# Selecting from crystals of space group P3m1 a crystal of given transverse speed of sound

The question is which of 12 crystals of space group P3m1 has a transverse speed of sound of 1.664 km/s, to within 0.100 km/s. The transverse speed of sound is calculated for one candidate at a time with MACE at the MACE-MPA-0 level.

For each candidate the volume per atom has been computed before, and the results are set out here.

| candidate | volume per atom (Å³) |
|---|---|
| Ta4GeSnC4 | 15.633 |
| MgZnCd2S4 | 23.936 |
| Al2Ga4As5N | 21.602 |
| GaBPN | 12.168 |
| Pb6Te2Se3S | 31.380 |
| In6Sb2P3N | 27.506 |
| MgGeN2 | 12.499 |
| Co2PtRh | 13.297 |
| ZrWN | 13.834 |
| HfRuN | 13.272 |
| AlBPN | 11.735 |
| CuAgIrRu | 14.554 |

The choice is guided by earlier results for crystals of space group P3m1, in which the transverse speed of sound is mostly lower where the volume per atom is larger. We begin with AlBPN, which gives 4.972 km/s. To lower the result, a candidate with a larger volume per atom is needed, and Pb6Te2Se3S (31.380 Å³) is calculated next, giving 1.656 km/s. As the value lies within the tolerance of the target, this crystal is the one sought, found after two runs.